At which biaxial strain in the (0001) plane does AlGaIn2O6 (P-6m2) have a band gap of 3.57 eV, within 0.01 eV? This is determined with HSE06@PBE calculations in GPAW 26.7.0. Structural relaxation was done separately, with PBEsol, before these runs. The answer must come from runs at -2.25, -1.5, -0.75 and 0 %, since these are the only settings that can be computed.

Run 1 is at 0 %: 3.50 eV. The opening run at the end of the available range fell short of the target. With one side excluded, −0.75 % is tried next. It gives 3.57 eV. That meets the target within the tolerance. The search stops here after two runs.